Among 15 crystals of three elements, a crystal with a maximum zone-centre phonon frequency without LO shift within 30 cm⁻¹ of 929 cm⁻¹ is sought. Each candidate is calculated in turn with PET-MAD-S 1.6+D3(BJ), using UPET 0.3.1.

The following table gives each candidate with its mean nearest-neighbour distance, taken from earlier calculations.

```
candidate                  mean nearest-neighbour distance (Å)
ZrSiC2 (R3m)                                             1.967
AuSbS3 (C2/c)                                            2.433
Al2GaAs3 (P3m1)                                          2.443
Cd2SeS (P-4m2)                                           2.566
In4SeS3 (P3m1)                                           2.552
HfPtSe4 (P2/m)                                           2.573
InB3N4 (Imm2)                                            1.517
HfPtGe (half-Heusler)                                    2.640
Ag4I3Cl (Pm-3m)                                          2.989
GaInSe3 (P6_3/mmc)                                       2.588
BaSnO3 (cubic perovskite)                                2.230
BaSr3F8 (R-3m)                                           2.501
RbLuO2 (R-3m)                                            2.410
ScInS2 (R-3m)                                            2.726
TiCdCl6 (C2)                                             2.384
```

Earlier results for crystals of three elements show that those with a larger mean nearest-neighbour distance mostly have a lower maximum zone-centre phonon frequency without LO shift. This trend guides the choice of candidates.

1. The search begins with GaInSe3. Its maximum zone-centre phonon frequency without LO shift is 271 cm⁻¹.
2. Below the target, the search moves to a smaller mean nearest-neighbour distance and takes ZrSiC2 (1.967 Å). This gives 787 cm⁻¹.
3. This lies below the target. With its smaller mean nearest-neighbour distance of 1.517 Å, InB3N4 is calculated next and gives 1661 cm⁻¹.

After three runs, the search was closed without finding the sought crystal. The results indicate that a match requires mean nearest-neighbour distance from 1.517 Å to 1.967 Å. None of the candidates not yet computed lies within these bounds. The best result was 787 cm⁻¹, obtained for ZrSiC2.